Target in-plane stress for HfRh3Ir3As4 (Amm2) and the biaxial strain in the (100) plane that gets there

We want the biaxial strain in the (100) plane that brings the in-plane stress of HfRh3Ir3As4 (Amm2) to -1.99 GPa, give or take 0.40 GPa. Calculations with PBE, run in VASP, are used to find it. Worth bearing in mind that runs are limited to -2, -1, +1 and +2 %.

A first calculation at +1 % comes out at 1.67 GPa. -1 % was chosen next because more stretching needs more tensile stress and the last value was too high. It comes out at -2.07 GPa. Inside the tolerance, so no further runs are needed. Two runs in all.